The aim is to identify which of 8 crystals of space group Cm has an effective electron mass of 0.354 mₑ within 0.010 mₑ. Candidates are calculated one after another with r2SCAN+D4 in VASP 6.6.1. These calculations were performed on structures that had already been relaxed at the PBE+D3(BJ) level.

The following table lists the minimum direct gap of every candidate, as known from earlier calculations.

| candidate | minimum direct gap (eV) |
|---|---|
| Ga5InTe6 | 1.024 |
| Bi2Sb2Te3Se3 | 0.391 |
| Ga2In4Se5S | 0.864 |
| In6TeSe4S | 0.779 |
| AlInSe3 | 1.688 |
| Bi2I5Br | 2.544 |
| Bi5SbTe5Se4 | 0.317 |
| Bi3SbTe6 | 0.347 |

Earlier results for crystals of space group Cm show that those with a larger minimum direct gap mostly have a larger effective electron mass. This is used to guide the choice of candidates.

The calculation of Ga5InTe6 is carried out first and gives 0.217 mₑ.

A larger minimum direct gap is sought in the next candidate because the last result lies below the target. This leads to AlInSe3, with 1.688 eV, which gives 0.355 mₑ.

The search ends here, since this crystal reaches the target of 0.354 mₑ within the tolerance after two runs.